**Tuning the minimum direct gap of MgO (rock salt) by strain along [111] under uniaxial stress**

Using VASP with PBEsol, we searched for the strain along [111] under uniaxial stress that brought the minimum direct gap of MgO (rock salt) to 4.646 eV, within a tolerance of 0.010 eV. Only the settings 0, +0.75, +1.5 and +2.25 % were available for the calculations.

The first run, at +1.5 %, gave 4.499 eV. With the value below the target and only one run available, the direction was unknown. A second run at +0.75 % gave 4.576 eV. A linear estimate based on the last two runs gave about +0.07 %, and the next calculation was made at the nearest setting, 0 %. It gave 4.650 eV. This value fell within the tolerance, so the search was concluded after three runs.